On the biaxial strain in the (0001) plane at which NaCrSe2 (R-3m) attains a set mean nearest-neighbour distance

Sought: the biaxial strain in the (0001) plane at which the mean nearest-neighbour distance of NaCrSe2 (R-3m) reaches 2.6633 Å, within 0.0020 Å. This is answered by calculations with r2SCAN in VASP 6.6.1. Calculations are possible at 0, +1, +2 and +3 % and at no other setting.

The first run is made at +3 %. Result: 2.6960 Å.

So far the result is too high. It is known that stretching a crystal usually moves its atoms apart. The next setting was therefore +2 %, which gave 2.6845 Å.

A straight line through the last two runs reaches the target at about +0.2 %. The nearest available setting, 0 %, gives 2.6631 Å.

With this, the target of 2.6633 Å is matched within the tolerance. The search ends here.

For reference, the runs are tabulated below in the order in which they were made.

```
strain (%)  mean nearest-neighbour distance (Å)
3                                        2.6960
2                                        2.6845
0                                        2.6631
```